This memo records a search for the share of N replaced by C at which HfN (rock salt) has a density of states near the Fermi level of 0.307 states/eV per atom, within 0.008 states/eV per atom, using WC in Elk. Structural relaxation was done separately, with PBE, prior to these calculations. Calculations can be carried out for 0, 25, 50, 75 and 100 % only, and at no other setting.

Run 1 at 25 %: 0.261 states/eV per atom.

Since the result falls short of the target and a single point gives no direction, a probe at 0 % follows. It returns 0.312 states/eV per atom. The result meets the target of 0.307 states/eV per atom within tolerance. The search ends after two runs.